The task is to find which of 8 crystals of three elements has an effective hole mass of 0.391 mₑ, within 0.050 mₑ. The effective hole mass is calculated one candidate at a time with r2SCAN+D4 in VASP 6.6.1. Before these calculations, the structures were relaxed with r2SCAN+D3(BJ), which is a different method from the one used for the values here.

Earlier calculations give the band gap for every candidate, listed here:

| candidate | band gap (eV) |
|---|---|
| Bi2SeO5 (Aem2) | 3.3 |
| Bi4Te3O3 (R3m) | 0.6 |
| BiTeBr (Pnma) | 1.5 |
| In4SeS3 (P1) | 1.5 |
| BiSBr (Pnma) | 2.3 |
| Al4Se3S (P3m1) | 1.5 |
| AlB7P8 (Pmm2) | 0.4 |
| Bi5SbS9 (Cm) | 0.9 |

The choice is guided by earlier results for crystals of three elements: in those, a larger band gap mostly came with a larger effective hole mass.

1. The search begins with Bi2SeO5. Its effective hole mass is 1.859 mₑ.
2. That is too high, so the next candidate should have a smaller band gap: Bi5SbS9, with a band gap of 0.9 eV. It gives 0.831 mₑ.
3. Too high, so the next choice is a crystal whose band gap is smaller. That is AlB7P8, at 0.4 eV, and it comes out at 0.439 mₑ.

This crystal is the answer, since its result is within the tolerance of the target.